Screening crystals of space group P3m1 by transverse speed of sound

Target: a transverse speed of sound of 2.51 km/s, within 0.10 km/s. Candidates: 12 crystals of space group P3m1. Each is calculated in turn with PBEsol in the unnamed code. Known values of the volume per atom, from earlier calculations:

| candidate | volume per atom (Å³) |
|---|---|
| Ga5InP6 | 20.9 |
| TiCoN2 | 9.5 |
| Zn2Hg2TeS3 | 24.2 |
| TaNbMoP3 | 15.0 |
| TaVN | 11.8 |
| Al2GaB3P6 | 15.7 |
| Zn2Hg2TeSe2S | 25.9 |
| Al6SbAs3P2 | 23.0 |
| TiV3Al2C2 | 12.1 |
| V3Ga2WC2 | 12.0 |
| GaBSb2 | 22.7 |
| TiNbMo2N4 | 9.9 |

The choice is guided by earlier results for crystals of space group P3m1: where the volume per atom is larger, the transverse speed of sound is mostly lower.

1. TiV3Al2C2 comes first. Its transverse speed of sound is 5.30 km/s.
2. Above the target. Zn2Hg2TeSe2S has a larger volume per atom, 25.9 Å³, and gives 1.63 km/s.
3. The last two results, joined by a straight line, reach the target at a volume per atom of about 22.6 Å³. Of those left, GaBSb2 (22.7 Å³) is closest. It gives 2.57 km/s.

That matches 2.51 km/s within the tolerance. The search stops after three runs.